The aim is to determine at which biaxial strain in the (001) plane the density of HfO2 (P2_1/c) reaches 10.09 g/cm³, within 0.02 g/cm³. This is addressed with calculations at the PBE level in VASP. Calculations are available only at -2, -1, 0, +1 and +2 %.

The first run, at 0 %, gives 9.98 g/cm³. So far the result is too low. It is known that stretching a crystal usually lowers its density. The search therefore moves to -2 %, and the result there is 10.20 g/cm³.

A linear estimate from the last two runs places the target at about -1.0 %. The run is made at -1 %, the nearest available setting, and gives 10.09 g/cm³. With this result inside the tolerance, the search is complete after three runs.